At what pressure does the lattice parameter c of ZrCl4 (P2/c) reach 5.9638 Å within 0.0200 Å? Runs with PBE+D3(BJ) in VASP 6.6.1 settle this. Calculations are available only at 0, 2, 4 and 8 GPa, so the answer must be chosen from these settings.

The search begins at 0 GPa with a value of 6.2085 Å. Because pressure usually shortens the lattice parameters, a value that is too high calls for a move to 4 GPa. That setting gives 5.9656 Å. The result is within the tolerance, which ends the search after two runs.